I want the band gap of SiGe (zinc blende) to come to 1.02 eV, within 0.01 eV, and I search for the strain along [001] under uniaxial stress that achieves this with HSE06 calculations in the unnamed plane-wave code. I can only run the calculations at 0, +1.2, +2.4 and +3.6 %, so the answer must be picked from these settings.

At 0 %, the first result is 1.10 eV. Too high on the first run, at a setting that cannot be pushed further: so the remaining candidates all lie on one side. The next run uses +1.2 % and gives 1.02 eV. The result lies within the tolerance, so I am done after two runs.